Among 9 crystals that contain tantalum, I searched for one with a mean nearest-neighbour distance of 2.640 Å, within 0.030 Å. The calculations used PET-OMat-S+D3(BJ) in UPET 0.3.1, one candidate per run. This table lists the known mean atomic mass of every candidate.

```
candidate       structure  mean atomic mass (u)
TaNbP2O10              Pm                 35.41
TaCu3Te2Se2          Cmm2                 98.09
TaRuSb       half-Heusler                134.59
Ta3NbSe16I2          F222                 97.87
Ta3VSe10             Amm2                 98.82
TaNb3Ga4O16            C2                 41.44
TaNb2PO10             P-4                 39.84
Ta2NbPO10            Pmm2                 46.13
TaBiCl8                P2                 67.35
```

I went by a trend seen in earlier results for crystals that contain tantalum. Those with a higher mean atomic mass mostly have a larger mean nearest-neighbour distance. The search began with TaCu3Te2Se2. That gives 2.469 Å. This falls short. Ta3VSe10 has a higher mean atomic mass, 98.82 u, so I tried it next. It gives 2.370 Å. The rule of thumb doesn't hold for Ta3VSe10. Its result moved away from the target, so mean atomic mass is not the whole story. Since the result is below the target, I picked a crystal with a higher mean atomic mass: TaRuSb, at 134.59 u. It gives 2.655 Å. That settles it, after three runs in total.